## Finding the strain along [0001] under uniaxial stress that gives Zn5CdS6 (R3m) the volume per atom we want

At which strain along [0001] under uniaxial stress does Zn5CdS6 (R3m) reach a volume per atom of 21.146 Å³, within 0.020 Å³? I worked this out with MACE-MPA-0 calculations in MACE. The setup allows runs at -1, 0, +1 and +2 %, but not at any other setting.

I started at +2 %, which gave 21.360 Å³.

With the current value too high, and given that stretching a crystal usually gives it more volume, the sensible next step was +1 %. It produced 21.248 Å³.

The last two runs, joined by a straight line, point to roughly +0.1 %. I used 0 %, the closest available, and it gave 21.140 Å³.

This lands close enough to the target of 21.146 Å³, and the search ended after three runs.